Screening crystals of two elements for a target mean nearest-neighbour distance

The search covers 11 crystals of two elements, and ends when a candidate with a mean nearest-neighbour distance of 2.7163 Å, within 0.0300 Å, is found. Each MACE-MPA-0 calculation is done in MACE.

The mean atomic mass of each candidate is already known and is listed below.

```
candidate	structure	mean atomic mass (u)
InRh	CsCl type	108.86
AgAs2	I4/mmm	85.90
ZnO	rock salt	40.69
CuIr	P3m1	127.88
TaCo	CsCl type	119.94
Cd3P2	Ia-3	79.84
TiTa3	R-3m	147.68
HfC	R3m	95.25
CuAu3	Cu3Au type	163.61
Al4Co3	Cm	40.68
V13Co3	P4/mmm	52.44
```

The choice is guided by earlier results for crystals of two elements: in these, the mean nearest-neighbour distance is mostly larger where the mean atomic mass is higher.

The search starts with CuAu3, which gives 2.8701 Å. Too high, so TiTa3 is chosen next for its lower mean atomic mass of 147.68 u. Its result is 2.8496 Å. A linear estimate from the last two results points to a mean atomic mass of roughly 44.10 u. The closest remaining candidate is ZnO, at 40.69 u, which gives 2.1672 Å. Drawing a straight line through the two latest results gives a mean atomic mass of about 126.78 u. CuIr, with 127.88 u, is the nearest of those remaining and gives 2.6013 Å. The search ended without a match. Going by the results so far and the rule that guided the search, the wanted crystal should have a mean atomic mass between 127.88 u and 147.68 u, but none of the untried candidates falls within that range. The closest result was that of CuIr, at 2.6013 Å.